Calculations with PBEsol in VASP were used to determine the pressure for which Co7Cu2Ag3 (P3m1) reaches a mean nearest-neighbour distance of 2.466 Å, within 0.002 Å. Calculations are available only at 0, 2.5, 5 and 10 GPa, so the answer is limited to these settings.

The search began at 0 GPa, where the value is 2.487 Å. Given that pressure usually brings the atoms closer together, a value that is too high points toward 2.5 GPa, and the run there gave 2.477 Å.

From a straight line through the two latest points, the target should lie at about 5.2 GPa. The closest setting, 5 GPa, gives 2.467 Å. This is within the tolerance, which ends the search after three runs.